A crystal with the chosen band gap among crystals that contain tellurium

Of 10 crystals that contain tellurium, I want the one whose band gap is 5.3 eV, within 0.1 eV. Calculations with HSE06@PBE in GPAW are done for one candidate at a time. The crystal structures had been relaxed with r2SCAN before these calculations. Here is the mean atomic mass of each candidate, known beforehand.

| candidate | mean atomic mass (u) |
|---|---|
| Zn5PbTe6 (P3m1) | 108.3 |
| Cd4Te3Se (P-43m) | 113.9 |
| Ca2TeSe (R3m) | 71.7 |
| KInTe2 (I4/mcm) | 102.3 |
| Zn3CdTeSeS2 (Cm) | 72.4 |
| MgZnTe2 (R3m) | 86.2 |
| MgZn2Te3 (Imm2) | 89.6 |
| Zn5HgTe6 (P3m1) | 107.8 |
| SnTe2O6 (Pa-3) | 52.2 |
| Hg6TeSe3S2 (P2) | 136.0 |

For crystals that contain tellurium, those whose mean atomic mass is higher have mostly had a band gap that is smaller, according to earlier results. That guides which candidate comes next.

The calculation for Zn5PbTe6, the first candidate, gives 1.2 eV.

The value falls short, so I move to SnTe2O6, where the mean atomic mass is lower (52.2 u). It gives 5.3 eV.

So this is the crystal that fits the target of 5.3 eV. The search ends after two runs.